A band gap of 4.25 eV, to within 0.20 eV, is wanted from among 11 films with (010) faces. The band gap is worked out in the unnamed code with r2SCAN, one crystal at a time.

The table lists the mean nearest-neighbour distance for each candidate, taken from earlier calculations.

```
candidate,crystal structure,film,mean nearest-neighbour distance (Å)
GaIn3P4(010),Cm,4.1 Å,2.3953
TiSi(010),Pnma,3.6 Å,2.4750
SnSiO4(010),Cmmm,15.9 Å,1.8390
YSc3Ga2In3N9(010),–,"7 Å, Ga at the surface",2.1806
ZrGeO4(010),Cmmm,13.5 Å,1.9206
Pb3Se2S(010),Immm,6.0 Å,2.7486
SrSO3(010),P2_1/m,13.1 Å,1.7362
PdPtSiGe(010),Pmc2_1,18.3 Å,2.4448
SrAgBiSe3(010),P2_1/m,8.4 Å,2.7263
BaSrZn2S2O2(010),Amm2,9.6 Å,2.2004
Hf2TiCN2(010),Imm2,9.0 Å,2.1420
```

In earlier results for films with (010) faces, the band gap was mostly smaller where the mean nearest-neighbour distance was larger. This rule, limited to films with (010) faces, informs the selection.

1. For Hf2TiCN2(010), the first candidate, the band gap is 0.00 eV.
2. Below the target, so the search moves to a smaller mean nearest-neighbour distance. SrSO3(010), with 1.7362 Å, gives 4.46 eV.
3. A straight line through the last two results puts the target at a mean nearest-neighbour distance of about 1.7553 Å. Of those left, SnSiO4(010) comes nearest (1.8390 Å) and gives 2.22 eV.

Nothing suitable turned up in three runs. The guiding rule, applied to the results to date, places the mean nearest-neighbour distance between 1.7362 Å and 1.8390 Å. No untested candidate lies in that interval. The closest value was that of SrSO3(010), at 4.46 eV.